Screening of copper-doped crystals for a target change in volume per atom

This section searches 15 copper-doped crystals for a change in volume per atom of -2.18 % within 0.06 %, calculating one candidate at a time with EAM in LAMMPS.

The distance to the site's neighbours of each candidate is known from earlier calculations and is listed in the following table.

```
candidate,crystal structure,defect,mean distance to neighbours (Å)
Mg,fcc,"Cu-doped, cell of 27 atoms",3.120
Al2Pt,I4/mmm,"Cu-doped, +1% biaxial strain in the (001) plane, cell of 24 atoms",2.506
PdPt,R-3m,"Cu-doped, cell of 32 atoms",2.724
Ag3Au,I4/mmm,"Cu-doped, cell of 32 atoms",2.851
AuPd,R-3m,"Cu-doped, cell of 32 atoms",2.796
Fe2Co3Ni3,Pmmm,"Cu-doped, cell of 32 atoms",2.524
Ta2Al5Ag,P4/mmm,"Cu-doped, cell of 32 atoms",2.822
ZrFe2,cubic Laves,"Cu-doped, cell of 24 atoms",2.450
Fe6NiPt,Fm-3m,"Cu-doped, cell of 32 atoms",2.563
Ni,fcc,"Cu-doped, cell of 27 atoms",2.499
Ag3Pt,Cu3Au type,"Cu-doped, cell of 32 atoms",2.815
TaCo2,cubic Laves,"Cu-doped, cell of 24 atoms",2.402
Ti2PdPt9,P4/mmm,"Cu-doped, cell of 24 atoms",2.756
AgAu7,Fm-3m,"Cu-doped, cell of 32 atoms",2.843
FePd3,Cu3Au type,"Cu-doped, cell of 32 atoms",2.686
```

Among copper-doped crystals, a larger distance to the site's neighbours has mostly gone with a smaller change in volume per atom in earlier results, and the choice is made accordingly.

The search begins with Cu-doped ZrFe2. Its change in volume per atom is 0.21 %.

The value lies above the target. Choosing a larger distance to the site's neighbours, the next candidate is Cu-doped Mg at 3.120 Å, giving -2.17 %.

This is the crystal that was looked for, and the search stops here.